The volume per atom of Hf6CN5 (C2/m) should come to 11.789 Å³, within 0.030 Å³. The question is which share of Hf replaced by Zr achieves this. Runs with PET-MAD-S 1.6 in UPET 0.3.1 are used to find out. Settings are fixed in advance. They are 0, 16.7, 66.7, 83.3 and 100 %, and runs are possible at these only.

The opening run uses 66.7 %. It yields 12.136 Å³. The value is above the target. One run does not show which way to go. So a second run is made at 83.3 %, giving 12.229 Å³.

The last two runs suggest, on a straight line, a setting of about 5 %. The nearest available one is 0 %. At 0 %, the value is 11.790 Å³. The target is met. The search ends here, after three runs.